## Going through crystals that contain indium for one with the wanted maximum zone-centre phonon frequency without LO shift

Task: among 12 crystals that contain indium, find one with a maximum zone-centre phonon frequency without LO shift of 1063 cm⁻¹ to within 40 cm⁻¹. Candidates are calculated one after another with PET-MAD-S 1.6 in UPET. Earlier calculations give the mean nearest-neighbour distance for all candidates, collected in this table.

\begin{tabular}{lrr}
\hline
candidate & structure & mean nearest-neighbour distance (Å) \\
\hline
InBTeF4 & F-43m & 1.895 \\
Al3In2Sb4N & R3m & 2.497 \\
InAgAsCl & P3m1 & 2.555 \\
Al3In2As3P2 & R3m & 2.464 \\
ScAl2In3N6 & P31m & 1.987 \\
In5SbAs2P2 & Imm2 & 2.626 \\
In8SbAsP6 & Cm & 2.573 \\
Al3InN4 & P-43m & 1.939 \\
In4PN3 & P-43m & 2.236 \\
InBP2 & P3m1 & 2.131 \\
Al2InB3N6 & Cm & 1.658 \\
AlIn4BN6 & P3m1 & 1.938 \\
\hline
\end{tabular}

The choice is guided by earlier results for crystals that contain indium, where a larger mean nearest-neighbour distance mostly came with a lower maximum zone-centre phonon frequency without LO shift.

The first run is In4PN3, giving 498 cm⁻¹. Too low, so we chose Al2InB3N6, with a smaller mean nearest-neighbour distance of 1.658 Å. It gives 1308 cm⁻¹. A straight line through the last two results puts the target at a mean nearest-neighbour distance of about 1.833 Å. Of those left, InBTeF4 (1.895 Å) is closest, and it gives 1047 cm⁻¹. That matches 1063 cm⁻¹ within the tolerance, so this is our crystal.